A chosen band gap sought among crystals that contain fluorine

Calculations with GLLB-SC in GPAW, one candidate at a time, look for a band gap of 2.940 eV within 0.400 eV among 12 crystals that contain fluorine. Geometries come from a relaxation with r2SCAN. Each candidate with its mean atomic mass, known beforehand:

```
candidate         mean atomic mass (u)
Bi2Cl5F (I4/mmm)                 76.78
BaTeF6 (Fdd2)                    47.36
CaZnF4 (I4_1/a)                  30.24
BeF2 (P6_222)                    15.67
Rb2SiF6 (Fm-3m)                  34.78
GaH3NF3 (Aem2)                   17.97
Ca2PF (P-3m1)                    32.53
Ba2HI2F (P-4m2)                  91.41
HgF2 (fluorite)                  79.53
MgF2 (rutile)                    20.77
NaF (rock salt)                  20.99
SnClF (P4/nmm)                   57.72
```

Among crystals that contain fluorine, those with a higher mean atomic mass have mostly had a smaller band gap in earlier results, which guides the search.

For BaTeF6, the first candidate, band gap is 8.265 eV. The result is too high, which points to a higher mean atomic mass. The next candidate is therefore HgF2, with a mean atomic mass of 79.53 u, and it gives 3.121 eV. Match found after two runs: this crystal meets 2.940 eV within tolerance.